Objective: find the biaxial strain in the (100) plane at which the volume per atom of Ti2N2O (Cmc2_1) reaches 15.7 Å³ within 0.1 Å³. Each run is a PBEsol calculation in VASP 6.6.1. Runs are available only at the following settings: -3, -2, -1 and 0 %.

The initial calculation at 0 % yields 16.3 Å³. As stretching a crystal usually gives it more volume, a value that is too high indicates on which side to continue. The next run uses −2 % and yields 15.9 Å³. From a linear estimate the target lies at about −3.0 %. At −3 %, the nearest available setting, the value is 15.7 Å³. This meets the target within the tolerance, which concludes the search.